Which of these 10 crystals that contain magnesium has a minimum direct gap of 4.030 eV, to within 0.060 eV? To find out, we calculate the minimum direct gap for one candidate at a time, using PBE in CP2K 2026.2. The crystal structures used here were relaxed beforehand with a different method, PBEsol. We already know the mean atomic mass of every candidate. It is shown in the table below.

```
candidate	structure	mean atomic mass (u)
MgZn5S6	P3m1	45.30
Mg3ZnO4	R-3m	25.29
Mg2ZnO3	I4/mmm	27.00
Mg3CdO4	Pm	31.17
Mg2Zn2SiGeO8	Imm2	29.15
MgO	R-3m	20.15
Mg3CdO4	Cm	31.17
MgTa2O6	P4_2/mnm	53.58
MgZn7S8	Pm	46.15
Mg6ZnO7	R-3m	23.09
```

Earlier results for crystals that contain magnesium show that those with a higher mean atomic mass mostly have a smaller minimum direct gap. We can use this to guide our choice among the candidates. Our first choice is MgZn7S8, and the calculation gives 2.307 eV. Since the value is too low, a crystal with a lower mean atomic mass is chosen next. This is MgO, with 20.15 u, and it gives 4.067 eV. We can stop here: this crystal meets the target of 4.030 eV.